Which of the crystals of space group P4_2/nmc has the density we need

My goal was to find, among 13 crystals of space group P4_2/nmc, one whose density comes to 2.8 g/cm³ within 0.3 g/cm³. I ran PBE calculations in VASP for one candidate at a time.

These are the candidates, each with its known mean atomic mass:

```json
[
  {"candidate": "NaIr2", "mean atomic mass (u)": 135.8},
  {"candidate": "SiSb2", "mean atomic mass (u)": 90.5},
  {"candidate": "RbNa2", "mean atomic mass (u)": 43.8},
  {"candidate": "Bi2Te", "mean atomic mass (u)": 181.9},
  {"candidate": "Sr2Br", "mean atomic mass (u)": 85.0},
  {"candidate": "TaH4", "mean atomic mass (u)": 37.0},
  {"candidate": "GeSe2", "mean atomic mass (u)": 76.9},
  {"candidate": "Mg2As", "mean atomic mass (u)": 41.2},
  {"candidate": "MgB2", "mean atomic mass (u)": 15.3},
  {"candidate": "Al2Cl", "mean atomic mass (u)": 29.8},
  {"candidate": "Tb2N", "mean atomic mass (u)": 110.6},
  {"candidate": "Rb2H", "mean atomic mass (u)": 57.3},
  {"candidate": "CaSi2S2", "mean atomic mass (u)": 32.1}
]
```

Among crystals of space group P4_2/nmc, a higher mean atomic mass has mostly gone with a higher density in earlier results. I let that steer which candidate to try.

1. I started with Bi2Te, whose density came out at 8.1 g/cm³.
2. Too high. Next I took SiSb2, whose mean atomic mass is lower (90.5 u), and got 5.4 g/cm³.
3. That was too high. I tried RbNa2 next, with a mean atomic mass of 43.8 u, which is lower, and found 1.3 g/cm³.
4. From a linear estimate based on the last two results, the target should be near a mean atomic mass of 60.9 u. The closest remaining candidate is Rb2H, at 57.3 u, which gave 1.8 g/cm³.
5. Joining the last two results with a straight line, I expected the target at a mean atomic mass of roughly 84.3 u. So I took Sr2Br (85.0 u) and got 2.8 g/cm³.

That makes this the crystal I was after, matching 2.8 g/cm³ closely enough.